Which of 14 crystals of space group Pc has a band gap of 3.232 eV, within 0.200 eV? We calculate the band gap one candidate at a time with PBE in Quantum ESPRESSO.

The table below lists the mean nearest-neighbour distance for each candidate, as known from earlier calculations.

| candidate | mean nearest-neighbour distance (Å) |
|---|---|
| Ti3MoN2 | 2.0570 |
| AlGaAsN | 2.0454 |
| AlGaSbN | 2.1199 |
| Na2ZnSiO4 | 1.8573 |
| NaLiAl2O4 | 1.8581 |
| HfTiO4 | 1.9226 |
| SiGeO4 | 1.6742 |
| Nb2AsP | 2.5699 |
| ZrTiO4 | 1.9225 |
| TaAlO4 | 1.8854 |
| Mg2GeSnN4 | 1.9842 |
| LuTaO4 | 1.9579 |
| ZrNbO4 | 2.0777 |
| AlGaPN | 2.0591 |

Guiding the search is a trend seen earlier in crystals of space group Pc, whose members with a larger mean nearest-neighbour distance mostly show a smaller band gap. For Nb2AsP, the first candidate, the result is 0.000 eV. Below target, so we choose a smaller mean nearest-neighbour distance. AlGaSbN (2.1199 Å) gives 0.000 eV. Since the result falls short, the next pick has a smaller mean nearest-neighbour distance: SiGeO4 at 1.6742 Å, yielding 4.027 eV. The linear estimate from the last two results is a mean nearest-neighbour distance of about 1.7622 Å. Na2ZnSiO4, with 1.8573 Å, is nearest among those left and gives 3.194 eV. That matches the target of 3.232 eV, and the search among crystals stops here.